We want to find the share of N replaced by C at which the density of TiNbN2 (P4/mmm) reaches 7.00 g/cm³, within 0.03 g/cm³. To answer this, we run LDA calculations in VASP 6.6.1. The settings open to us are limited to 0, 25, 50, 75 and 100 %, so only these can be considered.

Our starting point is 50 %. There the result is 6.88 g/cm³.

The value is below the target. With only one run we cannot yet tell the direction, so we try 75 % next, which gives 6.74 g/cm³.

A straight line through the last two runs reaches the target at about 29 %. The nearest setting available is 25 %, which gives 7.02 g/cm³.

The result is within the tolerance of the target value, so no further runs are needed. In total the search took three runs.